**Candidate search for a given density among crystals of two elements**

Search among 12 crystals of two elements for a density of 9.703 g/cm³, within 0.500 g/cm³. Method: PBE in the unnamed code, one candidate per run. The table lists the mean atomic mass of each candidate, known beforehand.

| candidate | structure | mean atomic mass (u) |
|---|---|---|
| SnTe | P6/mmm | 123.2 |
| Ga5Mo | P4/mmm | 74.1 |
| Ta3Cu | I4/mmm | 151.6 |
| SnTe | P4/nmm | 123.2 |
| Si2Sn | P-3m1 | 58.3 |
| MoN | rock salt | 55.0 |
| Cs4Br | Pm-3m | 122.3 |
| Be3Tl | P6/mmm | 57.9 |
| AuPd2 | P6/mmm | 136.6 |
| SiC | Ibam | 20.0 |
| GeCl5 | P-6m2 | 41.6 |
| PtTe | wurtzite | 161.3 |

For crystals of two elements, earlier results indicate that mean atomic masses and densities mostly rise together. Candidates are chosen accordingly.

The first candidate is SnTe (P4/nmm), with a density of 6.022 g/cm³.

The value is too low. PtTe, with a higher mean atomic mass of 161.3 u, comes next and gives 9.842 g/cm³.

With a target of 9.703 g/cm³, this crystal meets the criterion, and no further crystals are needed.